The question is which of 8 crystals that contain phosphorus has a formation energy of -0.9048 eV/atom, within 0.0200 eV/atom. The formation energy is calculated with LDA in Quantum ESPRESSO 7.5, one candidate at a time. Values of the volume per atom from earlier calculations are available for all candidates and are given in the table.

```
candidate  structure  volume per atom (Å³)
ReMoP2         P-3m1                 13.81
Mo2AsPO         P2/m                 16.53
V6PN2          P-31m                 11.34
In2PN          P-4m2                 19.32
Ga3InSbP3       Pmm2                 22.61
Al2GaAsP2       P3m1                 20.68
AlP         wurtzite                 20.04
Ga4SbAs2P        R3m                 22.77
```

Among crystals that contain phosphorus, a larger volume per atom has in earlier results mostly gone with a higher formation energy, which served as a guide in choosing the next candidate.

Starting with Al2GaAsP2, the calculation gives a formation energy of -0.4973 eV/atom.

The value being too high, the search turns to Mo2AsPO, which has a smaller volume per atom (16.53 Å³). Its calculated value is -0.6251 eV/atom.

Since the value exceeds the target, the next candidate is V6PN2, whose volume per atom is smaller at 11.34 Å³. Its result is -0.9056 eV/atom.

This crystal is therefore the one that was sought, and the search ended there.